For ZnCd5SeS5 (P3m1), runs with PET-OMAD-S in UPET 0.3.1 were used to locate the pressure that gives a mean nearest-neighbour distance of 2.4751 Å ± 0.0010 Å. The search is restricted to the computed settings, namely 0, 0.5, 1 and 1.5 GPa.

Starting at 0.5 GPa, the value obtained is 2.4884 Å. As pressure usually brings the atoms closer together, and the value obtained so far was too high, the search continued with 1 GPa. The result was 2.4817 Å. From the last two points, a linear estimate puts the target at roughly 1.49 GPa. The nearest setting is 1.5 GPa, where the result is 2.4753 Å. This value lies within the tolerance of the target, and the search stops after three runs.